Searching crystals of space group Imm2 for a given minimum direct gap

Among 12 crystals of space group Imm2, which one has a minimum direct gap of 2.95 eV to within 0.10 eV? I find out by calculating candidates one by one with PBE0@PBE, in GPAW. Before these calculations I relaxed the crystal structures with a different method, PBEsol.

The mean atomic mass of each candidate is already known and is listed below.

| candidate | mean atomic mass (u) |
|---|---|
| Ga3SbAs2 | 80 |
| NaLaZr2O6 | 44 |
| MgZn2O3 | 34 |
| AlGa2AsP2 | 51 |
| MgPb2TeSe2 | 121 |
| Al2InAsP2 | 51 |
| Mg2SnH2O5 | 25 |
| BaSrPb2O6 | 74 |
| In2BAsP2 | 63 |
| Al3In2As5 | 69 |
| Zn3SeS2 | 57 |
| AlGaIn2O6 | 42 |

The choice is guided by a trend seen earlier for crystals of space group Imm2. Where the mean atomic mass is higher, the minimum direct gap is mostly smaller. A first calculation, for BaSrPb2O6, gives a minimum direct gap of 1.45 eV. To bring the value up I take AlGa2AsP2, whose mean atomic mass of 51 u is lower. It yields 2.98 eV. So this is the crystal the search was meant to find.